Among 13 crystals of space group C2/m, one with a volume per atom of 13.02 Å³ within 0.40 Å³ is sought. Candidates are calculated one after another using MACE-MPA-0 in MACE. The candidates and their previously known mean atomic mass are as follows.

\begin{tabular}{lr}
\hline
candidate & mean atomic mass (u) \\
\hline
YSc2GaN4 & 38 \\
Au4Pd & 179 \\
Li5TaO5 & 27 \\
Ni4SiGe & 56 \\
TaNbAl2O8 & 38 \\
Co2Pd & 75 \\
Ge3PbTe2Se2 & 105 \\
Mg2Ag5 & 84 \\
La4CoPdO8 & 61 \\
Sc3GaN4 & 33 \\
GdAlO3 & 46 \\
Mg6Se5S & 48 \\
Sr2MgB2O6 & 29 \\
\hline
\end{tabular}

Earlier results for crystals of space group C2/m show that those with a higher mean atomic mass mostly have a larger volume per atom. This trend guides the choice of candidates. Calculated first, Mg6Se5S has a volume per atom of 20.29 Å³. The value lies above the target. The search therefore moves to Li5TaO5, with a lower mean atomic mass of 27 u, and obtains 10.10 Å³. A linear estimate from the last two results puts the target near a mean atomic mass of 33 u. The nearest remaining candidate is Sc3GaN4, at 33 u, which yields 11.04 Å³. A result below the target calls for a crystal with a higher mean atomic mass. The next candidate, YSc2GaN4 (38 u), gives 12.19 Å³. Since the result is too low, GdAlO3 is chosen next for its higher mean atomic mass (46 u). Its calculation yields 13.27 Å³. The result matches the target of 13.02 Å³ within the tolerance, so this is the crystal that was looked for.